Here the target is a lattice parameter a of 12.5344 Å for Ge2Sb2Te3S2 (Cm), within 0.0400 Å, and the quantity we vary is the pressure. Calculations are done with r2SCAN in GPAW 26.7.0. Keep in mind that calculations are available only at 0, 2, 4 and 6 GPa, so the answer has to be one of these settings.

The calculation at 0 GPa comes out at 13.2731 Å. So far the result is too high. Recall that pressure usually shortens the lattice parameters. Following that, we try 4 GPa next and obtain 12.6776 Å. Not far enough yet. A run further along, at 6 GPa, yields 12.5300 Å. The target is met within the tolerance, and the search is complete.